Here is the question. At which biaxial strain in the (001) plane does the mean nearest-neighbour distance of Zn3CdTe2Se2 (Pm) reach 2.5777 Å, within 0.0010 Å? We answer it with SevenNet-0 calculations in SevenNet 0.13.0. There are runs at -2.4, -1.2, 0, +1.2 and +2.4 %. Those are the only settings we can use.

The search begins at 0 %, which gives 2.5703 Å.

Right now we are too low. From physics, stretching a crystal usually moves its atoms apart. So the next run should use +1.2 %. That run gives 2.5776 Å. This is close enough to 2.5777 Å. We are done, after two runs.